# Band gap across crystals that contain indium

Target: a band gap of 0.672 eV, within 0.040 eV. The candidates are 15 crystals that contain indium. We run PBEsol calculations in FLEUR MaX-R8.1, one crystal after another. Structure relaxation was done separately, with PBE. We list the mean atomic mass of each candidate, which is already known.

```
candidate   structure  mean atomic mass (u)
Sc4InN5          C2/m                  36.5
Y2Sc3InN6          Cm                  42.6
Ca2TaInO6      P4/mmm                  47.2
InAgS2           R-3m                  71.7
InAlN2         P4/mmm                  42.5
GaIn4As4P        I4mm                  86.0
GaInN2         P4/mmm                  53.1
GaInTe2          I222                 109.9
Cs2InAuBr6      Fm-3m                 105.7
Al3InSb4         Amm2                  85.4
ScAlInN3        P-3m1                  38.1
Y3Sc2InN6          Cm                  46.3
LiInPCl         P-6m2                  47.0
ScInN2          P-3m1                  46.9
MnInNi2         Pm-3m                  71.8
```

In earlier results for crystals that contain indium, candidates whose mean atomic mass is higher mostly have a band gap that is smaller. We rely on this when choosing.

For Y2Sc3InN6, the first candidate, we get 0.553 eV.

The value falls short. Sc4InN5 has a lower mean atomic mass, namely 36.5 u. We calculate it and get 0.701 eV.

This is the crystal the search was after. It took two runs to find it.